Finding the strain along [010] under uniaxial stress that gives LiYO2 (P2_1/c) a chosen band gap

At what strain along [010] under uniaxial stress does the band gap of LiYO2 (P2_1/c) reach 4.10 eV, to within 0.01 eV? We answer this with calculations using PBEsol in VASP. We can carry out runs at -3.6, -2.4, -1.2 and 0 % and at no other settings.

We begin at 0 % and obtain 4.20 eV. Starting at an end of the range gave a value that was too high. That leaves a single direction to search in, and the next choice is −1.2 %. It yields 4.17 eV.

A linear estimate from the last two runs puts the target near −4.0 %. The nearest setting we can use is −3.6 %, and it gives 4.11 eV. This result lies within the tolerance, which completes the search.